Which of 15 crystals that contain aluminium has an effective electron mass of 0.344 mₑ, within 0.020 mₑ? We calculate the effective electron mass for one candidate at a time with optB88-vdW in CP2K. Structure relaxation was done with PBEsol prior to the calculations listed here. Below is the band gap for each candidate. These values come from earlier calculations.

| candidate | band gap (eV) |
|---|---|
| Sc2AlIn2N5 (Imm2) | 1.488 |
| Al3PN2 (Cmc2_1) | 2.625 |
| YAlGa2N4 (R3m) | 0.868 |
| Sc2AlN3 (I4/mmm) | 0.301 |
| Al5InSb6 (P31m) | 0.978 |
| AlP (wurtzite) | 2.102 |
| Al5InAs6 (P31m) | 1.575 |
| Sc3Al2BN6 (Cm) | 2.255 |
| Al6GaBN8 (Pm) | 3.891 |
| Al2In3BN6 (Cm) | 1.024 |
| Al5InN6 (P31m) | 3.194 |
| AlGa4As3P2 (R3m) | 0.809 |
| KAlSiO4 (P6_3) | 4.501 |
| Li2AlGaTe4 (I-4) | 1.848 |
| GaAlAs2 (P-4m2) | 1.036 |

The choice follows a trend seen in earlier results for crystals that contain aluminium. When the band gap is larger, the effective electron mass is mostly larger too. The first candidate is Al5InAs6. Its effective electron mass comes out as 0.121 mₑ. The result is below the target. Next is Al5InN6, whose band gap is larger, at 3.194 eV. It gives 0.301 mₑ. By a straight line through the last two points, the target lies at a band gap near 3.581 eV. We pick Al6GaBN8, with 3.891 eV. It gives 0.348 mₑ. This crystal is the match. The search took three runs.